### Zn3HgS4 (P3m1): finding the biaxial strain in the (0001) plane that gives the wanted mean nearest-neighbour distance

At which biaxial strain in the (0001) plane does the mean nearest-neighbour distance of Zn3HgS4 (P3m1) reach 2.3817 Å, within 0.0007 Å? I answered this with PET-OMat-S calculations in UPET 0.3.1. I have -1.5, -0.75, 0, +0.75 and +1.5 % to choose from when setting up runs, and nothing in between.

First run: 0 %, result 2.3800 Å.

The result so far is too low. Since stretching a crystal usually moves its atoms apart, I moved to +0.75 %, which gives 2.3837 Å.

The two neighbouring settings 0 % and +0.75 % enclose the target of 2.3817 Å, but both results miss it by more than the tolerance. The best I have is 0 %, which gives 2.3800 Å. By linear interpolation, the target would sit at about +0.34 %.